We looked for a crystal among 10 crystals of space group P3m1 whose minimum direct gap is 0.13 eV, with a tolerance of 0.03 eV. Each candidate was calculated in turn with PBEsol+D3(BJ) in GPAW. All crystal structures come from an earlier relaxation with r2SCAN+D3(BJ). We already have the mean atomic mass for all candidates. It is given in the following table.

```
candidate    mean atomic mass (u)
In4Se3S                     91.03
Ga7InSe7S                   74.23
SnSeS                       76.58
GaIn3S4                     67.80
Bi5AsTe5Se4                138.25
Ga3In5Se8                   88.44
GaIn3Te4                   115.57
Al2SeS                      41.25
Ga4Se3S                     68.48
GaIn3Se4                    91.26
```

Earlier results for crystals of space group P3m1 show that those with a higher mean atomic mass mostly have a smaller minimum direct gap. We used this to guide which candidate to try. The first candidate is Ga3In5Se8, and its minimum direct gap comes out as 0.40 eV. This is higher than we want, so we went to In4Se3S, whose mean atomic mass of 91.03 u is higher. We get 0.42 eV. The result for In4Se3S is further from the target than before, which the rule of thumb did not predict. The mean atomic mass is only part of the story, and the search goes on. To lower the result, GaIn3Te4 is chosen for its higher mean atomic mass of 115.57 u. It gives 0.15 eV. This crystal fits the target of 0.13 eV, and the search ends after three runs.